Crystals of space group P3m1 that contain sulfur: selection by density

Which of 12 crystals of space group P3m1 that contain sulfur has a density of 6.0 g/cm³, within 0.1 g/cm³? To answer this, the density is calculated for one candidate at a time with LDA in SIESTA. Listed below is the mean atomic mass of each candidate, known before the search.

| candidate | mean atomic mass (u) |
|---|---|
| GeSeS | 61.22 |
| TiMoSeS3 | 53.16 |
| Zn2SeS | 60.45 |
| Mo4Se5S3 | 72.90 |
| Nb3MoSeS7 | 56.50 |
| ZrTaTeS3 | 82.66 |
| NbReTeS3 | 83.82 |
| CdHgSeS | 106.01 |
| Nb2Mo2Se7S | 80.21 |
| Pt2Se3S | 109.86 |
| NbMoSe2S2 | 68.49 |
| Mg2Zn4Se5S | 61.42 |

For crystals of space group P3m1 that contain sulfur, earlier results indicate that the density is mostly higher where the mean atomic mass is higher. This trend guides the choice.

Calculation begins with Nb2Mo2Se7S, which gives 6.7 g/cm³. Because the last result is too high, Mo4Se5S3 is chosen next for its lower mean atomic mass, 72.90 u. It yields 6.5 g/cm³. From a straight line through the two latest points, a mean atomic mass of about 54.63 u is expected to meet the target. Next comes TiMoSeS3, whose mean atomic mass of 53.16 u is the closest available, with a result of 5.0 g/cm³. A linear estimate puts the target at a mean atomic mass of about 66.32 u. Of the remaining crystals, NbMoSe2S2 is nearest, at 68.49 u, and it yields 6.0 g/cm³. Since its value falls within the tolerance, this crystal is the one sought.